The pressure at which Ga2O3 (R-3c) attains a given minimum optical phonon frequency

The question is at which pressure the minimum optical phonon frequency of Ga2O3 (R-3c) reaches 166.0 cm⁻¹, within 0.8 cm⁻¹. Calculations with PBEsol in VASP 6.6.1 provide the answer. Calculations are available only at 0, 3, 6 and 12 GPa, so the search is confined to these settings.

The first calculation, at 6 GPa, gives 159.1 cm⁻¹.

The value is too low, but the direction of the required change is not yet known. A calculation at 12 GPa gives 166.0 cm⁻¹. That result falls within the tolerance, which brought the search to an end.